At which biaxial strain in the (100) plane does the mean nearest-neighbour distance of NbW2Si3Ge3 (I4mm) reach 2.62 Å, within 0.01 Å? We answer this with r2SCAN calculations in VASP. In this exercise, calculations are limited to -2, -1, 0, +1 and +2 %.

Starting at 0 %, we obtain 2.65 Å. So far the value is too high. Since stretching a crystal usually moves its atoms apart, the next run uses -2 %, which gives 2.62 Å. This lies within the tolerance of the target, so no further runs are needed.